### Finding the thickness of a film with (10-10) faces that gives RbC8 (P6/mmm) a chosen work function

We seek the thickness of a film with (10-10) faces at which RbC8 (P6/mmm) has a work function of 2.980 eV, to within 0.050 eV. The answer comes from PBE calculations run in VASP. Runs can be carried out at 4.3, 8.6, 12.9 and 17.2 Å, and at no other setting.

Starting at 12.9 Å, the calculation returns 2.877 eV.

The value so far falls short of the target. To find the direction, a second run is made at 8.6 Å, which gives 2.994 eV. The result lies within the tolerance. The setting 8.6 Å gives 2.994 eV, which meets the target of 2.980 eV. In all, two runs were needed.